Which of 11 films that contain cadmium has a density of states near the Fermi level of 0.509 states/eV per atom, within 0.040 states/eV per atom? Candidates are calculated one by one with PBEsol in the unnamed plane-wave code.

Mean nearest-neighbour distance of the candidates, from earlier calculations:

```
candidate	crystal structure	film	mean nearest-neighbour distance (Å)
CdCoO2(10-10)	R-3m	4.4 Å	1.966
ThZr2Cd6(11-20)	–	8 Å, Zr at the surface	2.971
CdSe(110)	rock salt	6.0 Å	2.763
ThCd3(0001)	–	10 Å, Cd at the surface	3.031
CdPbTe2(11-20)	R-3m	11.2 Å	2.936
BaMgCdGe2(100)	–	9 Å, Cd at the surface	2.801
Th3Cd4Hg2(11-20)	–	7 Å, Cd at the surface	3.007
Mg2CdHg3(001)	–	14 Å, Cd at the surface	2.955
Sc2CdCu3Si3(10-10)	–	11 Å, Cd at the surface	2.520
NbCd3(111)	Cu3Au type	7.3 Å	2.944
Hf2GaCd(110)	–	9 Å, Ga at the surface	2.940
```

For films that contain cadmium, a larger mean nearest-neighbour distance has mostly gone with a higher density of states near the Fermi level in earlier results. That trend steers the selection.

Starting with ThZr2Cd6(11-20), the density of states near the Fermi level comes out as 1.395 states/eV per atom.

Result too high. Next candidate Sc2CdCu3Si3(10-10), mean nearest-neighbour distance 2.520 Å, smaller than before. Result 0.509 states/eV per atom.

Match found after two runs: this is the crystal that was sought.